## Finding a crystal with a target maximum zone-centre phonon frequency without LO shift among crystals of four elements

Candidate by candidate, PBE calculations in Quantum ESPRESSO 7.5 test 15 crystals of four elements for a maximum zone-centre phonon frequency without LO shift within 20 cm⁻¹ of 493 cm⁻¹.

The mean atomic mass of every candidate is already known, as the table below lists.

<table>
<tr><th>candidate</th><th>structure</th><th>mean atomic mass (u)</th></tr>
<tr><td>TaNbAl2Fe4</td><td>R-3m</td><td>69</td></tr>
<tr><td>Cs2Au2Br3Cl3</td><td>Fmm2</td><td>101</td></tr>
<tr><td>Ba2SrTi3O9</td><td>Pmm2</td><td>43</td></tr>
<tr><td>BaSrTi2O6</td><td>P4/mmm</td><td>42</td></tr>
<tr><td>Zn2Cd2SeS3</td><td>P3m1</td><td>66</td></tr>
<tr><td>ScAl2InN4</td><td>I-4</td><td>34</td></tr>
<tr><td>MgGa4CdO8</td><td>F-43m</td><td>39</td></tr>
<tr><td>YScAlN3</td><td>P3m1</td><td>34</td></tr>
<tr><td>RbKGeF6</td><td>P3m1</td><td>35</td></tr>
<tr><td>CsBa2AsCl2</td><td>P-6m2</td><td>92</td></tr>
<tr><td>Li2Be2CS</td><td>P4mm</td><td>13</td></tr>
<tr><td>NaLiNb2Se6</td><td>R3</td><td>69</td></tr>
<tr><td>Y2ScInN4</td><td>I4/mmm</td><td>49</td></tr>
<tr><td>Al2GaAs2P</td><td>Imm2</td><td>51</td></tr>
<tr><td>BaSrTeO</td><td>P4/mmm</td><td>92</td></tr>
</table>

Earlier results for crystals of four elements show that those with a higher mean atomic mass mostly have a lower maximum zone-centre phonon frequency without LO shift. This trend guides the choice of candidates.

The search starts with NaLiNb2Se6. Its maximum zone-centre phonon frequency without LO shift is 270 cm⁻¹.

Since the value lies below the target, we choose BaSrTi2O6 for its lower mean atomic mass, 42 u. Its result is 683 cm⁻¹.

A linear estimate places the target at a mean atomic mass of about 54 u. The candidate nearest to that is Al2GaAs2P, at 51 u, and it gives 414 cm⁻¹.

Drawing a straight line through the latest two points, we expect the target at a mean atomic mass of about 48 u. Y2ScInN4, with 49 u, is the nearest choice and returns 502 cm⁻¹.

With that, the search finds its crystal and ends.